### Band gap of crystals that contain boron: search for a target value

Target: a band gap of 2.106 eV, within 0.200 eV. Candidates: 13 crystals that contain boron. Method: HSE06 in VASP, one candidate per run. The crystal structures had been relaxed with rVV10 before these calculations.

Candidates and their known mean atomic masses:

```
candidate  structure  mean atomic mass (u)
AlB3N4          Amm2                  14.4
BN             P-6m2                  12.4
BAs             Fmm2                  42.9
InBN2          P-6m2                  38.4
AlB2PN2           Cm                  17.9
BN              Fmm2                  12.4
AlB2SbN2          Cm                  33.1
AlB2AsN2          Cm                  25.3
BSbN2          P-6m2                  40.1
B2AsN          P-6m2                  27.6
AlBN2          P-6m2                  16.5
BP          P6_3/mmc                  20.9
B2SbN          P-6m2                  39.3
```

Earlier results show that band gaps of crystals that contain boron mostly fall as their mean atomic masses rise. The choice of candidates follows this.

The search starts with B2SbN, which gives 0.000 eV. Below target. Next is B2AsN, with a lower mean atomic mass (27.6 u). Result: 0.000 eV. The result falls short of the target. The next candidate has a lower mean atomic mass: AlBN2 (16.5 u), which gives 3.635 eV. From a straight line through the two most recent results, the target lies at a mean atomic mass of about 21.2 u. The next run is therefore BP (mean atomic mass 20.9 u), giving 0.444 eV. The linear estimate is a mean atomic mass of about 18.6 u. Among the candidates not yet calculated, AlB2PN2 is closest with 17.9 u. It gives 2.264 eV. With this result the target of 2.106 eV is met. This is the crystal sought.